# Finding the thickness of a hydrogen-capped film with (001) faces that gives Si (diamond) a chosen minimum direct gap

The minimum direct gap of Si (diamond) depends on the thickness of a hydrogen-capped film with (001) faces. We look for the thickness of a hydrogen-capped film with (001) faces that gives 1.731 eV, within 0.090 eV. For this we run HSE06@PBE calculations in GPAW 26.7.0. Before these calculations, all structures were relaxed with PBEsol. Only a fixed set of settings is available. These are 4.1, 8.2, 12.2 and 16.3 Å.

The first setting tried is 4.1 Å. It yields 3.355 eV.

The first run was made at an extreme setting. Its result was too high. That leaves only the settings on one side. The next choice is 12.2 Å, which gives 1.731 eV. This result matches 1.731 eV within the tolerance. So the search is complete.